**Strain along [010] under uniaxial stress needed for a target volume per atom of Ni3Pt (C2/m)**

Which strain along [010] under uniaxial stress brings the volume per atom of Ni3Pt (C2/m) to 12.221 Å³, within 0.005 Å³? Calculations with PBE, done in VASP, settle this. The choice of setting is limited to -1, 0, +1 and +2 %.

First run at 0 %. Result: 12.259 Å³.
The value is too high. We know that stretching a crystal usually gives it more volume. So we move to -1 %. The result is 12.221 Å³.
This is within the tolerance. The search ends.